## Target band gap for AlGa5As4P2 (Pmm2) and the shear strain between [010] and [001] that yields it

This entry searches for the shear strain between [010] and [001] at which AlGa5As4P2 (Pmm2) has a band gap of 0.738 eV, within 0.010 eV. All runs use LDA+SOC in GPAW 26.7.0. Before these calculations, all structures had been relaxed with r2SCAN. Runs are available only at 0, +1.8, +3.6 and +5.4 %.

At 0 %, the first run gives 0.847 eV. The first run sat at an extreme setting and came out too high. That leaves settings on one side only. +3.6 % is next. It gives 0.740 eV. This is within the tolerance. The search ends.